Among 11 crystals of three elements, one is sought whose effective hole mass equals 0.66 mₑ within 0.08 mₑ. The candidates are calculated one after the other with PBE in GPAW 26.7.0 with local orbitals.

Earlier calculations provide the minimum direct gap for every candidate, as shown below.

\begin{tabular}{lr}
\hline
candidate & minimum direct gap (eV) \\
\hline
Bi3AsO7 (P-1) & 2.1 \\
Cd5Pb3Te8 (Cm) & 1.2 \\
HfTiS4 (Pc) & 0.6 \\
BiSbO4 (I4\_1/a) & 2.2 \\
SnTeO4 (Cmmm) & 1.6 \\
WPbO4 (P2\_1/c) & 2.5 \\
Si2CO6 (C2) & 6.3 \\
Y2ZrO5 (Cmcm) & 4.6 \\
Al3InSb4 (Amm2) & 0.7 \\
SnPb2Se4 (Ama2) & 1.4 \\
Ta3SbO10 (Pm) & 2.0 \\
\hline
\end{tabular}

Earlier results for crystals of three elements show that those with a larger minimum direct gap mostly have a larger effective hole mass. This guides the choice of candidates. Starting with Bi3AsO7, the calculated effective hole mass is 1.65 mₑ. As the value exceeds the target, the next candidate should have a smaller minimum direct gap. This is HfTiS4, at 0.6 eV, which gives 0.46 mₑ. The last two results suggest, by a linear estimate, a minimum direct gap of about 0.9 eV. Al3InSb4 is closest among those left, at 0.7 eV. It yields 0.11 mₑ. For Al3InSb4, the result moved in the wrong direction, which shows that the minimum direct gap is not the sole guide. The search is continued. As the value falls short of the target, the next candidate should have a larger minimum direct gap. This is Ta3SbO10, at 2.0 eV, which gives 2.40 mₑ. The last two results, joined by a straight line, point to a minimum direct gap of about 1.0 eV. The nearest candidate left is Cd5Pb3Te8 (1.2 eV), which gives 0.67 mₑ. The result matches the target of 0.66 mₑ within the tolerance, so this crystal is the one looked for, found after five runs.